Search among films with (100) faces for a given electron affinity

Among 10 films with (100) faces, one with an electron affinity of 2.8 eV, within 0.1 eV, is sought. The electron affinity is obtained with PBE in GPAW, one candidate per run. The table lists the mean nearest-neighbour distance of each candidate, taken from earlier calculations.

| candidate | crystal structure | film | mean nearest-neighbour distance (Å) |
|---|---|---|---|
| Cs2CdCl4(100) | I4/mmm | 10.8 Å | 2.8714 |
| GeSnO4(100) | Cmmm | 9.8 Å | 1.9292 |
| AlGaInAs3(100) | Imm2 | 4.2 Å | 2.4680 |
| Ga2AsP(100) | Pmn2_1 | 7.9 Å | 2.4044 |
| TlBiSeS(100) | C2/m | 15.1 Å | 2.9116 |
| CO2(100) | P4_12_12 | 6.1 Å | 1.2912 |
| K2PdAs2(100) | Cmcm | 13.2 Å | 2.8024 |
| Sc2GeTe2Se2(100) | Imm2 | 5.7 Å | 2.6316 |
| NaZnSb(100) | P4/nmm | 6.7 Å | 2.8388 |
| AlGa2Sb2As(100) | Imm2 | 8.6 Å | 2.5794 |

The candidates are films with (100) faces. For such films with (100) faces, earlier results link a larger mean nearest-neighbour distance with a smaller electron affinity in most cases. The choice relies on this link.

1. The first candidate is Ga2AsP(100), with an electron affinity of 4.0 eV.
2. Above target. Next is Cs2CdCl4(100), chosen for its larger mean nearest-neighbour distance (2.8714 Å), with the result 2.8 eV.

The result matches the target of 2.8 eV within the tolerance, so this crystal is the one sought.